For NbPS (Immm), a volume per atom of 15.84 Å³ is wanted, within 0.01 Å³. The strain along [100] under uniaxial stress that gives it is found from PBEsol calculations in VASP 6.6.1. The runs are limited to 0, +0.5, +1 and +1.5 %.

The starting point is +1.5 %. There, 15.88 Å³ is found.

+1 % is chosen next. The reason is that the current value is too high and stretching a crystal usually gives it more volume. The run at +1 % gives 15.84 Å³. The result is close enough to 15.84 Å³, and the search is complete.